To locate the biaxial strain in the (001) plane giving a mean nearest-neighbour distance of 2.752 Å (within 0.001 Å) for Cu3Ag3SnSb (Pmm2), a series of PBEsol calculations was run in VASP 6.6.1. The grid of settings comprised -1, 0, +1 and +2 % only.

The first run, at +2 %, gave 2.764 Å. The result was too high. It is known that stretching a crystal usually moves its atoms apart. The search therefore moved to 0 %, and this run gave 2.752 Å. This was within the tolerance, and the search ended.